At what strain along [0001] under uniaxial stress does the uniaxial stress of NbAl10W (R-3) reach 4.66 GPa, within 0.50 GPa? We answer this with PBEsol calculations in VASP. We can carry out calculations at -2, -1, +1 and +2 %, and at no other settings.

A first calculation at −1 % yields −2.57 GPa. Because more stretching needs more tensile stress, a result that is too low calls for a move towards +2 %. That run gives 4.70 GPa. Close enough to 4.66 GPa, so the search is complete. By interpolation, the value 4.66 GPa itself lies at about +1.98 %.